Question: which of these 9 crystals that contain selenium reaches a band gap of 2.5 eV, within 0.1 eV? I answer it by calculating candidates one by one with G0W0@HSE06 in VASP. All structures were first relaxed with HSE06, and I used them as they were.

For every candidate the mean atomic mass is known beforehand:

```
candidate     structure  mean atomic mass (u)
AlAuSe2           I-42d                 95.47
GaInAg2TeSe3         P1                 95.60
In2Ag2TeSe3          C2                101.24
Al2CuAuSe4          I-4                 78.80
GeSe2          P4_12_12                 76.86
Ga2Ag2TeSe3          C2                 89.96
Ge4Te3Se             Cm                 94.04
InAgSe2           I-42d                 95.16
GeSe2             I-42d                 76.86
```

In earlier results for crystals that contain selenium, the band gap is mostly smaller when the mean atomic mass is higher. This tells me which candidate to try.

The first candidate is Al2CuAuSe4. Its band gap is 1.9 eV. The value is too low, so the next candidate is GeSe2 (P4_12_12), with a lower mean atomic mass of 76.86 u. It yields 2.5 eV. The result is within the tolerance, so this is the crystal I wanted.